# Which of the crystals of three elements reaches the wanted Young's modulus

The aim is to find, among 11 crystals of three elements, one with a Young's modulus of 113.3 GPa, within 4.0 GPa. Candidates are calculated one after another with EAM in LAMMPS 22 Jul 2025.

The table below gives the volume per atom of every candidate, taken from earlier calculations.

```
candidate  structure  volume per atom (Å³)
Ag2Au2Pt        P2/c                 16.31
Co3Ni4Pt        P2/m                 11.26
Ni2PdPt         P2/m                 12.83
Co2Cu4Ag        C2/m                 12.65
TiAlPt4        F-43m                 16.34
CoNi6Cu       P4/mmm                 11.04
FeCoPd2         P2/m                 13.24
Fe3Co8Pd        P2/m                 11.65
Fe2Co2Ni        I4mm                 11.34
Co2NiPd        P-6m2                 12.18
Fe14CoPd       Pm-3m                 11.82
```

In crystals of three elements, as earlier results show, the Young's modulus mostly falls as the volume per atom rises: a larger volume per atom goes with a lower Young's modulus. This guides the search.

The first candidate is Co3Ni4Pt. Its Young's modulus comes out as 185.1 GPa.

That is too high, so the next candidate has a larger volume per atom: FeCoPd2, with 13.24 Å³. It gives 157.6 GPa.

Since the value is too high, Ag2Au2Pt is chosen next for its larger volume per atom, 16.31 Å³. It gives 99.9 GPa.

No match was found. Judging by the results so far and the rule behind the search, the volume per atom of the wanted crystal should lie between 13.24 Å³ and 16.31 Å³. No candidate left to try has a volume per atom in that interval. The closest was Ag2Au2Pt, at 99.9 GPa.